Which of 13 crystals that contain titanium has a formation energy of -3.242 eV/atom, within 0.100 eV/atom? The formation energy is calculated with PBE in Quantum ESPRESSO, one candidate at a time. Each candidate with its known mean atomic mass:

| candidate | mean atomic mass (u) |
|---|---|
| CaSc2TiO6 (R3) | 27.39 |
| TiTa2Nb2WN6 (P-6) | 71.96 |
| ZrTiSe4 (P2_1/m) | 75.83 |
| Lu4TiSe4O4 (C2/m) | 86.74 |
| Ba2TiSnO6 (Pmm2) | 53.72 |
| TiNiWMo (F-43m) | 96.59 |
| HfTi3N4 (P4/mmm) | 47.26 |
| TiSi2SnO8 (Immm) | 29.23 |
| ZrTiO4 (I-4m2) | 33.85 |
| CaTi2PbO6 (Pmm2) | 43.90 |
| TiNb (Cmmm) | 70.39 |
| HfTi4Ta5Si6 (Amm2) | 90.20 |
| Mg2TiSnO6 (P4/mmm) | 31.12 |

Earlier results for crystals that contain titanium show that those with a higher mean atomic mass mostly have a higher formation energy. This trend guides the choice of candidates, and it applies only to crystals that contain titanium.

1. TiNb comes first and gives 0.035 eV/atom.
2. This is too high, so a crystal with a lower mean atomic mass is next: CaSc2TiO6, with 27.39 u. It gives -3.291 eV/atom.

The search stops here, since this crystal meets the target. Total: two runs.